At which strain along the line at right angles to a shortest lattice vector under uniaxial stress does the electron affinity of SnAsSe3 (single layer) reach 4.552 eV, within 0.004 eV? We answer this with a series of PBEsol calculations in VASP 6.6.1. Because the runs could be performed only at 0, +1.2, +2.4 and +4.8 %, the search for the wanted value is restricted to these settings.

We begin at 0 %, which yields 4.497 eV. With the first run at a limit of the range and its value too low, the search could move in one direction only. It turned next to +2.4 %, and the result was 4.553 eV.

This meets the target of 4.552 eV within the tolerance, and the search stops. Between the calculated points, a value of exactly 4.552 eV would correspond to about +2.36 %.